### A target bulk modulus among crystals that contain aluminium

For 11 crystals that contain aluminium, PET-OMat-S calculations in UPET 0.3.1 determine the bulk modulus one crystal at a time until one matches 160 GPa within 4 GPa. The table below shows the formation energy of each candidate, as found in earlier calculations.

\begin{tabular}{lr}
\hline
candidate & formation energy (eV/atom) \\
\hline
ZnAlCdAgS4 (I-4) & -0.7506 \\
NbAlBi (Cc) & 0.0709 \\
Ti2AlCo4Ag (Cmmm) & -0.3018 \\
AlGa2In5Te8 (C2) & -0.2616 \\
Al5Sb2P3 (R3m) & -0.3573 \\
AlN (wurtzite) & -1.4665 \\
Al5Cu2Ru3 (P2/m) & -0.5672 \\
Al2SbAs (C222) & -0.2957 \\
ScAl3In2N6 (Cm) & -0.9246 \\
Al2Ga6PN7 (Cm) & -0.6092 \\
TaNbAl4Ni2 (Cm) & -0.2502 \\
\hline
\end{tabular}

For crystals that contain aluminium, earlier results link a higher formation energy to a lower bulk modulus in most cases, and the choice of the next candidate follows this trend.

The first candidate is NbAlBi, with a bulk modulus of 86 GPa. Too low, so we choose Al5Cu2Ru3, whose formation energy is lower at -0.5672 eV/atom. Its result is 162 GPa. This crystal meets the target, and the search ends.